We looked for the biaxial strain in the (11-20) plane that brings the in-plane stress of TaNbC2 (P-6m2) to -9.5 GPa (tolerance 2.0 GPa), calculating with PBE in VASP 6.6.1. Only -2.4, -1.2, +1.2 and +2.4 % can be used as settings for the runs.

The run at +1.2 % comes out at 7.4 GPa.

More stretching needs more tensile stress, as is well established. With the value too high, the search moves to -1.2 % and obtains -8.1 GPa. That falls within the tolerance, which ends the search after two runs.